Target: lattice parameter a of BN (P6_3/mmc) at 2.4762 Å ± 0.0007 Å. Variable: pressure. Method LDA, program GPAW. Runs are available only at 0, 2, 4 and 8 GPa.

At 0 GPa: 2.4895 Å. Value so far is too high. Since pressure usually shortens the lattice parameters, the next setting is 4 GPa, which gives 2.4822 Å. Estimate by straight line: 7.3 GPa. Next run at 8 GPa: 2.4760 Å. The result is close enough to 2.4762 Å. Search ends.

All runs described above, in the order they were made:

| pressure (GPa) | a (Å) |
|---|---|
| 0 | 2.4895 |
| 4 | 2.4822 |
| 8 | 2.4760 |